### Adjusting pressure to reach a target density in Hf5NbCN5 (P3m1)

Target for this search: a density of 12.973 g/cm³ for Hf5NbCN5 (P3m1), within 0.040 g/cm³, set by choosing the pressure. The runs are done with PET-OMat-S in UPET. Runs are possible only at the following settings: 0, 4, 8 and 16 GPa.

Starting at 0 GPa, the calculation gives 12.617 g/cm³. The value so far is too low. Because pressure raises the density, the next run uses 8 GPa, which gives 12.997 g/cm³. The search is complete after two runs, since the value meets the tolerance.